In-plane stress of Cr6InSi (Pm-3) as a function of biaxial strain in the (001) plane

The aim is to find the biaxial strain in the (001) plane at which Cr6InSi (Pm-3) has an in-plane stress of 6.78 GPa, within 0.80 GPa. Method: r2SCAN in VASP. The available settings are -2, -1, +1 and +2 %, and no others can be run.

The first run, at -1 %, gives -4.10 GPa. +1 % comes next, because more stretching needs more tensile stress and the value so far is too low. It gives 3.49 GPa.

A linear estimate from the last two runs puts the target near +1.9 %. The closest setting, +2 %, gives 6.34 GPa. That result is close enough to 6.78 GPa. The search stops after three runs.

All runs described above are collected here in the order of execution.

\begin{tabular}{lr}
\hline
strain (\%) & in-plane stress (GPa) \\
\hline
-1 & -4.10 \\
1 & 3.49 \\
2 & 6.34 \\
\hline
\end{tabular}